Searching among films that contain thorium for a given net spin moment per atom

Among 10 films that contain thorium, we look for one whose net spin moment per atom is 0.273 μB, to within 0.020 μB. Each candidate is calculated in turn with PBEsol, using VASP.

The table below lists the density of states near the Fermi level of each candidate, as known from earlier calculations.

```
candidate           crystal structure                     film  DOS within 0.2 eV of the Fermi level (states/eV per atom)
Th2Co3NiAs4(100)                    –   8 Å, Ni at the surface                                                       0.68
ThCo2Si2(100)                  I4/mmm                    8.0 Å                                                       0.58
ThMn2Ge2(100)                  I4/mmm                    6.0 Å                                                       0.96
Th2Co3RuAs4(100)                    –   8 Å, Ru at the surface                                                       0.64
ThCo2Sn2(100)                  P4/nmm                    6.6 Å                                                       1.09
Th2CoN3(100)                     Immm                    7.0 Å                                                       0.41
ThFe2SiC(100)                    Cmcm                    7.7 Å                                                       0.85
Th5Mn4Pd6Si10(100)                  –  10 Å, Mn at the surface                                                       0.76
ThCo2As2(100)                  P4/nmm                    8.3 Å                                                       0.73
ThFe2Si2(100)                  I4/mmm                    4.0 Å                                                       0.73
```

For films that contain thorium, previous results indicate that the density of states near the Fermi level and the net spin moment per atom tend to rise together, those with a higher density of states near the Fermi level mostly having a larger net spin moment per atom. We use this to pick candidates.

The search starts with ThCo2As2(100). Its net spin moment per atom is 0.099 μB.

This is too low, so the next candidate should have a higher density of states near the Fermi level: ThFe2SiC(100), with a density of states near the Fermi level of 0.85 states/eV per atom. It gives 0.261 μB.

This crystal is therefore the one we were looking for.